The search described below seeks the biaxial strain in the (0001) plane at which Pt3TeSe5 (P3m1) has a volume per atom of 20.62 Å³, within 0.03 Å³, with every run done with PBE+D3(BJ) in GPAW 26.7.0. Runs are available at 0, +1.5, +3 and +4.5 % and at no other settings, which means the setting in question can only be one of these.

At 0 %, the first value obtained is 20.38 Å³. It is known that stretching a crystal usually gives it more volume. With the current value too low, this pointed the search toward +1.5 %, and the run there gave 20.60 Å³. Since the value is within the tolerance, the search ends at this run, having used two runs in total.